At what biaxial strain in the (001) plane does the density of FeMoSi2 (P2_1) come to 6.923 g/cm³, within 0.010 g/cm³? This is settled by calculations with VASP using PBEsol. Because runs can be performed only at -1, 0, +1 and +2 %, the discussion that follows is confined to these settings.

Starting at +2 %, one obtains 6.720 g/cm³. The result so far was too low, and since stretching a crystal usually lowers its density, the next run used 0 %, which gave 6.861 g/cm³. On a linear estimate the target lies at about −0.9 %, and at −1 %, the nearest setting available, one obtains 6.924 g/cm³. As this result falls within the tolerance around the target of 6.923 g/cm³, the search stopped at this point.